Which of these 9 crystals of space group P3m1 has a mean nearest-neighbour distance of 2.798 Å, within 0.030 Å? We find out by running PBEsol in the unnamed code on one candidate at a time.

We start with what we have, the mean atomic mass of every candidate:

| candidate | mean atomic mass (u) |
|---|---|
| AlGa3Sb4 | 90 |
| ZnCd7Te8 | 117 |
| InAu2SnSb | 150 |
| Zr4Ta3VC4N4 | 66 |
| HfTi3Nb2N6 | 49 |
| TaSi3C4 | 39 |
| MgHgTe2 | 120 |
| Mg2Cd4SeS5 | 61 |
| NiRu6Mo3 | 95 |

Here the mean atomic mass helps us. For crystals of space group P3m1, earlier results show that a higher mean atomic mass mostly means a larger mean nearest-neighbour distance, so we pick candidates accordingly. We start with Mg2Cd4SeS5, and its mean nearest-neighbour distance comes out at 2.497 Å. Since we're below the target, we try NiRu6Mo3, with its higher mean atomic mass of 95 u. It gives 2.616 Å. We take a linear estimate through the last two results: a mean atomic mass of about 147 u. The best match left is InAu2SnSb, at 150 u, which gives 2.800 Å. Here we find it: this is the crystal we are after.